The question is at which biaxial strain in its plane the minimum direct gap of MoO3 (single layer) reaches 2.374 eV, within 0.030 eV. We answer it with PBEsol calculations in ABINIT 10.8.3. The runs can only be carried out at the following settings: -1.2, 0, +1.2 and +2.4 %.

The first run, at 0 %, gives 2.578 eV. The result lies above the target. Since one run gives no direction, we probe at +2.4 % and get 2.915 eV. Drawing a straight line through the last two results, we expect the target near -1.5 %. The closest setting we can use is -1.2 %. It gives 2.373 eV. This lies within the tolerance around the target of 2.374 eV, so the search ends after three runs.